Searching crystals with the Heusler structure for a wanted value of density

Using SevenNet-0 in SevenNet, we calculated the density of one candidate at a time, looking among 14 crystals with the Heusler structure for a value of 6.87 g/cm³ within 0.20 g/cm³. The known mean atomic mass of each candidate is given below.

```
candidate	mean atomic mass (u)
MnGaNi2	60.5
TiTaRu2	107.7
Ni2CuSi	52.3
NiAg2Sn	98.3
AlFeCo2	50.2
TaNbTc2	117.0
LiGa2Ni	51.3
Mg2CdAu	89.5
MnAu2Sn	141.9
MnRh2Ge	83.3
Ir2SiGe	121.3
MnCo2Si	50.2
TiBeCo2	43.7
MnAlNi2	49.8
```

For crystals with the Heusler structure, earlier results indicated that a higher mean atomic mass mostly went with a higher density. We used this to choose among the candidates. For the first candidate, NiAg2Sn, the calculation gave 9.40 g/cm³. Since the last result was too high, a candidate with a lower mean atomic mass was taken. For MnGaNi2 (60.5 u), 8.27 g/cm³ was obtained. The last value exceeded the target, so TiBeCo2, with its lower mean atomic mass of 43.7 u, was calculated next, giving 6.64 g/cm³. Treating the last two results as lying on a straight line suggested a mean atomic mass of about 46.1 u, so MnAlNi2, with 49.8 u, was calculated next, yielding 6.85 g/cm³. This crystal met the target within the tolerance, and the search ended after four runs.